# Finding the biaxial strain in the (0001) plane that gives ZrHfTiN3 (P3m1) a chosen in-plane stress

Which biaxial strain in the (0001) plane gives ZrHfTiN3 (P3m1) an in-plane stress of −5.161 GPa? The tolerance is 1.000 GPa. Runs with r2SCAN in VASP 6.6.1 settle this. The permitted settings are -2.4, -1.2, +1.2 and +2.4 %. Runs at other settings are not possible.

At +1.2 % the result is 5.563 GPa. It is known that more stretching needs more tensile stress. The value reached so far is too high. The next run therefore uses −2.4 %. Its result is −12.196 GPa.

A linear estimate from the last two runs puts the target near −1.0 %. The run is made at −1.2 %, the closest setting. The result is −5.803 GPa. This is close enough to the target. No further runs are needed.